## The volume per atom of V2O3 (R-3c) as a function of biaxial strain in the (11-20) plane

For V2O3 (R-3c), the volume per atom depends on the biaxial strain in the (11-20) plane. We look for the setting that gives 10.211 Å³, within 0.008 Å³, using MS-B86bl in VASP 6.6.1. Only a fixed set of settings can be run: -1, -0.5, 0, +0.5 and +1 %.

The first run, at 0 %, gives 10.293 Å³. Here the result is too high. Since stretching a crystal usually gives it more volume, we can tell where to look rather than guess. The next run uses -0.5 %, and it yields 10.250 Å³.

Drawing a straight line through the last two results, we expect the target near -0.95 %. We run at -1 %, the closest setting available, and obtain 10.210 Å³. This meets the target of 10.211 Å³ within the tolerance. The search took three runs.